PBE calculations in GPAW 26.7.0, one candidate at a time, seek a substitution energy of 5.732 eV (within 0.200 eV) among 10 point defects in crystals that contain magnesium. For each candidate, the change in volume per atom from earlier calculations is as follows.

| candidate | crystal structure | defect | change in volume (%) |
|---|---|---|---|
| MgZnSe2 | P-4m2 | Ga-doped, cell of 32 atoms | 0.72 |
| Mg3ZnO4 | Pm-3m | S-doped, cell of 32 atoms | 5.22 |
| MgFeB4 | P6/mmm | In-doped, cell of 24 atoms | 3.49 |
| MgZn2SeS2 | P3m1 | I-doped, +1.5% biaxial strain in the (0001) plane, cell of 24 atoms | 2.39 |
| MgZrN2 | R-3m | In-doped, cell of 28 atoms | 1.07 |
| MgCu4Sn | F-43m | Ga-doped, cell of 24 atoms | -1.33 |
| KMgAs | Pmmn | Bi-doped, −3% biaxial strain in the (100) plane, cell of 24 atoms | 3.26 |
| CaMgF4 | P4/mmm | Bi-doped, cell of 24 atoms | 4.10 |
| CaMgAsBr | Pmm2 | Te-doped, cell of 32 atoms | 0.86 |
| MgGeN2 | P3m1 | Al-doped, cell of 36 atoms | -0.60 |

The choice is guided by earlier results for point defects in crystals that contain magnesium: where the change in volume per atom is larger, the substitution energy is mostly higher as well. The first candidate is Bi-doped CaMgF4, with a substitution energy of 7.770 eV. Too high, hence a smaller change in volume per atom. I-doped MgZn2SeS2, at 2.39 %, gives 1.822 eV. By a straight line through the last two results, the target lies at a change in volume per atom of about 3.51 %. In-doped MgFeB4 (3.49 %) is nearest and yields 2.521 eV. Change in volume per atom of the wanted crystal, as inferred from the results and the search rule: between 3.49 % and 4.10 %. No untried candidate lies in this range, so the search stops here. The closest value, 7.770 eV, belongs to Bi-doped CaMgF4.